### Tuning the volume per atom of CsAuBr3 (I4/mmm) by share of Br replaced by I

The target is a volume per atom of 41.19 Å³ for CsAuBr3 (I4/mmm), within 0.40 Å³. We calculate with r2SCAN in VASP 6.6.1 to locate the share of Br replaced by I that gives it. Runs are available at 0, 25, 58.3, 83.3 and 100 % and at no other setting.

Our first run uses 100 % and returns 42.81 Å³.

The opening run at the edge of the range returns a value above the target. That leaves settings on one side only, and 58.3 % comes next, with a result of 39.29 Å³.

A straight line through the last two runs reaches the target at about 81 %. The nearest available setting, 83.3 %, gives 41.42 Å³.

This is within the tolerance, so the search ends.